Here the strain along [001] under uniaxial stress is varied until the bulk modulus of B2PN (P-4m2) comes to 206.7 GPa, allowing 1.0 GPa either way. Each run is a PBEsol calculation in Quantum ESPRESSO 7.5. Of all the settings one might want, only 0, +1.5, +3 and +4.5 % can actually be computed.

The first calculation is at 0 % and yields 231.6 GPa.

The first run used a setting at one end of the range, and its value came out too high. That leaves only the settings on one side, so the next run uses +3 %. It gives 215.2 GPa.

Fitting a straight line to the last two runs gives roughly +4.6 %. Taking the nearest available setting, +4.5 %, the result is 206.7 GPa.

This result is close enough to 206.7 GPa, and the search ends after three runs.

Below is a summary of the runs discussed so far, listed in the order they were done.

```json
[
  {"strain (%)": 0, "bulk modulus (GPa)": 231.6},
  {"strain (%)": 3, "bulk modulus (GPa)": 215.2},
  {"strain (%)": 4.5, "bulk modulus (GPa)": 206.7}
]
```